Which of 11 crystals that contain oxygen has a density of 9.38 g/cm³, within 0.20 g/cm³? We calculate the density one candidate at a time with PET-MAD-S 1.6 in UPET 0.3.1. Known values of mean atomic mass for all candidates are given below.

```
candidate,mean atomic mass (u)
NbVO5 (Cm),32.0
Si2GeSnO8 (Imm2),31.3
K3NaS2O8 (P-3m1),23.7
KAgO (I4/mmm),54.3
LiCoO2 (R-3m),24.5
Na4CrSO8 (Amm2),21.7
ZrHf2TiO8 (P-4m2),52.0
Ba3Nb2SnO9 (P-3m1),57.4
BaCaZrHfO6 (F-43m),54.3
BaWO3 (cubic perovskite),73.8
LaScO3 (R-3c),46.4
```

The choice is guided by earlier results for crystals that contain oxygen: those with a higher mean atomic mass mostly have a higher density.

We start with Ba3Nb2SnO9, whose density comes out as 6.19 g/cm³.

Since the value lies below the target, we turn to BaWO3, whose mean atomic mass is higher at 73.8 u. It gives 9.26 g/cm³.

The search stops here: this is the crystal sought.